Finding the shear strain between [1-100] and [0001] that gives GaN (wurtzite) the wanted minimum direct gap

The goal is a minimum direct gap of 2.932 eV for GaN (wurtzite), within 0.020 eV. We vary the shear strain between [1-100] and [0001] and calculate each setting with G0W0@PBE in VASP. All structures come from a prior relaxation with PBEsol. Only 0, +1.8, +3.6 and +5.4 % are available as settings for the runs.

We start at +5.4 % and get 2.904 eV. We begin at the edge of the range and get a value that is too low. This leaves one direction open, so we continue with +1.8 % and obtain 3.055 eV.

The target lies between the results at +1.8 % and +5.4 %, so we try +3.6 %, which lies between them. It gives 2.980 eV. Between +3.6 % and +5.4 % there is no further setting to try, and neither result falls within the tolerance of the target. The best we have is +5.4 %, which gives 2.904 eV. Interpolating linearly, 2.932 eV would lie at about +4.7 %.

Here are all of these runs in one table, in the order we ran them.

```
strain (%)  minimum direct gap (eV)
5.4                           2.904
1.8                           3.055
3.6                           2.980
```